On the biaxial strain in the (0001) plane required for a given volume per atom of AlAgS2 (P6_3/mmc)

For AlAgS2 (P6_3/mmc), the biaxial strain in the (0001) plane is sought at which the volume per atom comes to 19.957 Å³, within 0.050 Å³. Each run is a calculation with PBEsol in the unnamed code. The set of settings at which calculations were possible is limited to 0, +1, +2 and +3 %.

The search begins at 0 %, where the value obtained is 19.275 Å³. At this stage the result is too low. It is known that stretching a crystal usually gives it more volume, and the search therefore moves to +1 %. This setting gives 19.605 Å³. A linear estimate from the last two runs places the target near +2.1 %. The closest setting that can be used is +2 %, and there the value is 19.937 Å³. The target is thus reached within the tolerance, and the search ends here.